This section identifies which of 10 crystals of four elements has a formation energy of −2.938 eV/atom, within 0.090 eV/atom. The formation energy is calculated for one candidate at a time with PBE in VASP. From earlier calculations, the candidates have the following values of mean nearest-neighbour distance.

| candidate | structure | mean nearest-neighbour distance (Å) |
|---|---|---|
| Ta4Co2WMo | P4/nmm | 2.74 |
| AlGa3SbAs3 | Cm | 2.51 |
| NiCu2AuSn2 | I4mm | 2.59 |
| YSc3In3N7 | I4mm | 2.27 |
| Ga2In2Sb3As | Pm | 2.68 |
| Zr3Ti2Pb5O15 | R3m | 2.08 |
| GaIn5As4N2 | P1 | 2.29 |
| YSc2AlN4 | Cccm | 2.21 |
| Al6SbAs2P3 | C2 | 2.44 |
| HfTi2NbO8 | P-4m2 | 1.97 |

For crystals of four elements, previous results show a higher formation energy in most cases where the mean nearest-neighbour distance is larger. This relation directs the search.

The search begins with GaIn5As4N2, whose formation energy comes out as −0.075 eV/atom. The value lies above the target. The search therefore moves to HfTi2NbO8, with a smaller mean nearest-neighbour distance of 1.97 Å, and obtains −2.931 eV/atom. With its result inside the tolerance, this crystal is the one sought, and no further candidates are examined.